For YTaO4 (P-4m2), at which pressure does the density come to 8.18 g/cm³ within 0.01 g/cm³? This is settled by MACE-MPA-0 calculations in MACE 0.3.16. Runs can only be done at 0, 2, 4 and 6 GPa. Nothing in between is available.

A first calculation at 0 GPa comes out at 7.91 g/cm³.
Current result too low. Physically, pressure raises the density. That points towards 4 GPa, which returns 8.10 g/cm³.
The last two runs, joined by a straight line, point to roughly 5.7 GPa. Running at 6 GPa, the nearest available, gives 8.19 g/cm³.
That is within the tolerance of the target, so the search stops here after three runs.